Which share of Ni replaced by Pt gives Ta2Ni (I4/mcm) a Poisson's ratio of 0.3082, to a tolerance of 0.0002? Runs with r2SCAN in the unnamed plane-wave code settle the question. The available runs are limited to the settings 0, 25, 50, 75 and 100 %.

Starting at 75 %, one obtains 0.3067. The value falls short of the target. As one run does not reveal the direction, 25 % is tried next, giving 0.3088. Drawing a straight line through the two latest results gives roughly 39 %. The run is made at 50 %, the nearest available, and returns 0.3082. This falls within the tolerance of the target, so the search ends.